What biaxial strain in the (100) plane puts the volume per atom of Si3Ge3N8 (Pm) at 11.91 Å³? Within 0.03 Å³ is good enough. We try settings one by one with MACE-MPA-0 in MACE 0.3.16. Runs are possible at -2.4, -1.2, 0, +1.2 and +2.4 %. That's the full list.

First run: 0 %. Result: 11.59 Å³. The last value was too low. We know stretching a crystal usually gives it more volume. That tells us the side to search. +2.4 % is next, and it gives 11.92 Å³. This one is within the tolerance. So we are finished. It took two runs. Interpolating between runs, exactly 11.91 Å³ would come at roughly +2.33 %.